Screening crystals of space group P6_3/mmc by band gap

We calculate the band gap of 11 crystals of space group P6_3/mmc one after another, with AM05 in VASP 6.6.1, until one lands within 0.10 eV of 5.60 eV.

The following list shows the mean atomic mass, known for all candidates.

| candidate | mean atomic mass (u) |
|---|---|
| Ni2Ge | 63 |
| GaCuO2 | 41 |
| GeO2 | 35 |
| Ru2Si | 77 |
| SnO2 | 50 |
| Li3As | 24 |
| TiAl3 | 32 |
| SiO2 | 20 |
| Ta3VC2 | 103 |
| InCuO2 | 53 |
| Ta3AlC2 | 99 |

For crystals of space group P6_3/mmc, earlier results link a higher mean atomic mass to a smaller band gap in most cases. The search uses this to pick candidates.

The first candidate is Ta3VC2, with a band gap of 0.00 eV.

The result falls short of the target. We move to a lower mean atomic mass and pick Li3As (24 u), which gives 0.58 eV.

The result stays under the target. The next candidate, SiO2, has a lower mean atomic mass (20 u) and gives 5.64 eV.

This crystal meets the target of 5.60 eV. The search ends after three runs.